Calculations with PET-MAD-S 1.6 in UPET are used to find the pressure at which the lattice parameter c of Al3GaIn2N6 (P3m1) comes to 15.75 Å, allowing a deviation of 0.01 Å. Calculations can be performed only at the following settings: 0, 2.5, 5 and 10 GPa.

The initial run is made at 0 GPa. It gives 16.00 Å.
At this stage the result is too high. It is known that pressure usually shortens the lattice parameters, and the search therefore moves to 5 GPa, where the value is 15.87 Å.
A linear estimate from the last two results places the target near 9.6 GPa. The run is therefore made at 10 GPa, the closest setting available, and yields 15.75 Å.
This value lies within the tolerance, so no further runs are needed.

The following table gives all runs in the order in which they were made.

```
pressure (GPa)  c (Å)
0               16.00
5               15.87
10              15.75
```